At which strain along [11-20] under uniaxial stress does the band gap of WMoS4 (P-6m2) reach 0.919 eV, within 0.003 eV? Calculations with optB88-vdW in SIESTA answer this. Runs could be performed at -2, -1, 0, +1 and +2 % and at no other settings.

A first calculation at 0 % gives 0.891 eV.
Since the value is too low and a single run gives no direction, a second one follows at -2 %, yielding 0.921 eV.
Since this is within the tolerance of the target value, the search was complete after two runs.
Between the runs, interpolation gives about -1.87 % as the point where 0.919 eV is reached exactly.